### The maximum atomic spin moment of CrNiAs2Se6 (C2) as a function of pressure: work so far

Using rev-vdW-DF2 in VASP, we search for the pressure that brings the maximum atomic spin moment of CrNiAs2Se6 (C2) to 2.279 μB, accepting any result within 0.009 μB. The setup allows runs at 0, 2, 4 and 8 GPa only, and nothing in between.

The search begins at 0 GPa, with a result of 2.379 μB.

The first run already used the setting at the end of the range, and its value came out too high. Only settings on one side remain, so the next run used 4 GPa, which gave 2.278 μB.

That meets the target of 2.279 μB within the tolerance, which ends the search after two runs.

Between the runs, an interpolation suggests that 2.279 μB would be hit at about 3.96 GPa.